Adjusting the strain along [110] under uniaxial stress to obtain a chosen maximum zone-centre phonon frequency without LO shift for Al3InN4 (Pm-3m)

This part of the report searches for the strain along [110] under uniaxial stress that gives Al3InN4 (Pm-3m) a maximum zone-centre phonon frequency without LO shift of 811.0 cm⁻¹, within 3.0 cm⁻¹, based on calculations with LDA in VASP 6.6.1. Only the settings -3, -2, -1 and 0 % were available for the runs.

At 0 %, the first calculation gives 753.2 cm⁻¹. A value below the target was obtained in the first run, which used a setting at one end of the range. The search is therefore continued on the one remaining side, with -2 %. The result is 791.0 cm⁻¹. From a linear estimate based on the last two runs, the target should be reached at about -3.1 %. Running at the nearest available setting, -3 %, gives 810.1 cm⁻¹. As this falls within the allowed deviation from 811.0 cm⁻¹, the search stopped here, having taken three runs in total.

For reference, every run from this search is collected in the following table, in the order they were made.

```
strain (%)  max. phonon at Γ, no LO shift (cm⁻¹)
0                                          753.2
-2                                         791.0
-3                                         810.1
```